We search 11 crystals of space group I4/mcm for a transverse speed of sound of 2.832 km/s within 0.070 km/s, running r2SCAN in the unnamed code on one candidate after another. We already know the volume per atom of each candidate from earlier calculations, listed here.

\begin{tabular}{lr}
\hline
candidate & volume per atom (Å³) \\
\hline
SrTiO3 & 11.92 \\
Th2AlH4 & 13.57 \\
Ta2Pt & 17.56 \\
In2Pt & 20.49 \\
CuIr2 & 13.60 \\
RuSn2 & 19.57 \\
CoMo2 & 13.83 \\
Ta2Ni & 15.45 \\
Th2GaH4 & 13.30 \\
V2Co & 12.39 \\
Th2InH4 & 14.19 \\
\hline
\end{tabular}

Earlier results show a trend within crystals of space group I4/mcm. A larger volume per atom mostly comes with a lower transverse speed of sound, which points to the next candidate. Starting with Th2InH4, we obtain 2.560 km/s. Below target. Next comes Th2AlH4, with a smaller volume per atom (13.57 Å³), and the result is 2.804 km/s. This crystal satisfies the target of 2.832 km/s within the tolerance, and the search closes after two runs.